The task is to find the strain along [100] under uniaxial stress at which Ta3NbO10 (P1) has a band gap of 4.419 eV, to within 0.002 eV. The calculations use G0W0@PBEsol in VASP. Before these calculations, the structures had been relaxed with r2SCAN, which is not the method used for the values here. We can only run the calculation at the following settings: -3, -1.5, 0, +1.5 and +3 %.

At -1.5 %, the starting point, the result is 4.328 eV.

Too low. With only one point we do not yet know which way to move, so we run at -3 % and get 4.273 eV.

From the last two runs, a straight line suggests +1.0 %. We take the nearest available setting, +1.5 %, and obtain 4.419 eV.

With this, we are within the tolerance of the target, and no further runs are needed.